The effective electron mass of crystals that contain silver and the search for a target value

The task was to find which of 9 crystals that contain silver had an effective electron mass of 0.79 mₑ, within 0.02 mₑ. The effective electron mass was calculated with PBEsol in Quantum ESPRESSO for one candidate at a time. The table below lists the band gap of each candidate, taken from earlier calculations.

```
candidate      structure  band gap (eV)
Li3AgBr4           Pm-3m           1.02
AlAgAs2P2             C2           0.89
Ag2SO4              Fddd           1.09
NaAgI2O6              Pc           2.12
LiAg3Br4           Pm-3m           0.61
RbAgI2             P-3m1           2.09
La4Cu2AgAuSe8         P2           0.94
NbAg3Te2S2          Cmm2           1.05
Na2Cu3AgCl6         P31m           0.79
```

Earlier results showed a trend for crystals that contain silver: those with a larger band gap mostly had a larger effective electron mass. This guided which candidate was tried.

The first candidate was Ag2SO4, with a calculated effective electron mass of 0.48 mₑ. This was too low, so a crystal with a larger band gap was chosen next: RbAgI2, whose band gap was 2.09 eV. It gave 0.23 mₑ. For RbAgI2, the result went the wrong way, against the rule of thumb. The band gap was therefore not the whole story, and the search continued. To bring the value up, a candidate with a larger band gap was needed. The choice was NaAgI2O6, at 2.12 eV, and its result was 0.79 mₑ. This identified the crystal that had been sought, so no more candidates were checked.